The aim here is to find the biaxial strain in the (0001) plane for which La2LuYO6 (P3m1) has a density of 7.12 g/cm³, within 0.01 g/cm³, using PBE calculations in CP2K. Runs are limited to -2.25, -1.5, -0.75 and 0 %, and no intermediate settings are available.

At 0 %, the starting point, the result is 6.99 g/cm³. So far the value is too low. It is known that stretching a crystal usually lowers its density. The search therefore moves to -1.5 %, which gives 7.09 g/cm³.

A linear estimate from the last two results places the target near -1.95 %. We therefore run at -2.25 %, the closest available setting, and obtain 7.14 g/cm³. The target of 7.12 g/cm³ falls between the results obtained for -2.25 % and -1.5 %, two adjacent settings, and both miss it by more than the tolerance. The search therefore ends with -2.25 % as the closest setting, at 7.14 g/cm³. A straight line through the two results reaches the target near -1.95 %.